Selecting among copper-doped crystals by change in volume per atom

We look for a crystal with a change in volume per atom of -0.5 %, within 0.1 %, among 15 copper-doped crystals. Candidates are calculated one at a time with EAM, using LAMMPS 22 Jul 2025. For each candidate, the distance to the site's neighbours has been calculated before. These values are collected in the table below.

| candidate | crystal structure | defect | mean distance to neighbours (Å) |
|---|---|---|---|
| Ti2PdPt9 | P4/mmm | Cu-doped, cell of 24 atoms | 2.7563 |
| FeNi | P4/mmm | Cu-doped, cell of 32 atoms | 2.5381 |
| ZrNi5 | F-43m | Cu-doped, cell of 24 atoms | 2.7887 |
| Ni3Pt | Cu3Au type | Cu-doped, cell of 32 atoms | 2.5408 |
| CoNiPt | P3m1 | Cu-doped, cell of 27 atoms | 2.5766 |
| AgAu7 | Fm-3m | Cu-doped, cell of 32 atoms | 2.8425 |
| W | bcc | Cu-doped, cell of 32 atoms | 2.7064 |
| TiAu4 | I4/m | Cu-doped, cell of 30 atoms | 2.8658 |
| FeNiPt2 | P4/mmm | Cu-doped, cell of 32 atoms | 2.6305 |
| FeNi6Pt | Fm-3m | Cu-doped, cell of 32 atoms | 2.5152 |
| Fe6NiPt | Fm-3m | Cu-doped, cell of 32 atoms | 2.5630 |
| Fe2Co3Ni3 | Pmmm | Cu-doped, cell of 32 atoms | 2.5240 |
| AlFe3 | Fm-3m | Cu-doped, cell of 32 atoms | 2.5537 |
| Ag3Pt | Cu3Au type | Cu-doped, cell of 32 atoms | 2.8147 |
| FeCo3Ni3Pt | P-4m2 | Cu-doped, cell of 32 atoms | 2.5518 |

Among copper-doped crystals, a larger distance to the site's neighbours has mostly gone together with a smaller change in volume per atom in earlier results, and the search uses this to choose the next candidate. The search begins with Cu-doped Fe2Co3Ni3. Its change in volume per atom is 0.3 %. Since the value is too high, the next choice is Cu-doped W, with a larger distance to the site's neighbours of 2.7064 Å. The result is -0.3 %. From the last two results, a straight line reaches the target at a distance to the site's neighbours of roughly 2.7672 Å. The remaining candidate closest to this is Cu-doped Ti2PdPt9, at 2.7563 Å, and it gives -1.2 %. Summary of the search: no match was found. The distance to the site's neighbours of the wanted crystal is expected to lie between 2.7064 Å and 2.7563 Å, based on the values obtained so far and the selection rule. The untried candidates all fall outside this range. The closest computed value is -0.3 %, for Cu-doped W.